Candidates from a set of 12 crystals of space group P3m1 that contain sulfur are calculated in turn, with PBEsol in Quantum ESPRESSO, until one has a bulk modulus within 1.0 GPa of 55.7 GPa. The formation energy of each candidate is known from earlier calculations and is listed below.

| candidate | formation energy (eV/atom) |
|---|---|
| Zn2SeS | -0.729 |
| Cd2SeS | -0.585 |
| Cd6SeS5 | -0.612 |
| Cd4Se3S | -0.568 |
| ScAgS2 | -1.258 |
| ZnCdHgS3 | -0.513 |
| MgHgS2 | -0.792 |
| Zn2CdS3 | -0.732 |
| AlAgS2 | -0.737 |
| BeHgS2 | -0.501 |
| Zn2Cd2SeS3 | -0.664 |
| Cd3TeSeS | -0.484 |

The choice is guided by earlier results for crystals of space group P3m1 that contain sulfur. In these, a higher formation energy mostly accompanies a lower bulk modulus.

Starting with Cd4Se3S, the result is 53.8 GPa. A value below the target calls for a lower formation energy. The choice is Cd6SeS5, whose formation energy is -0.612 eV/atom, and its result is 59.4 GPa. Since the value is too high, the search moves to a higher formation energy. Cd2SeS, with -0.585 eV/atom, gives 56.1 GPa. This crystal fulfils the condition. The search ends after three runs.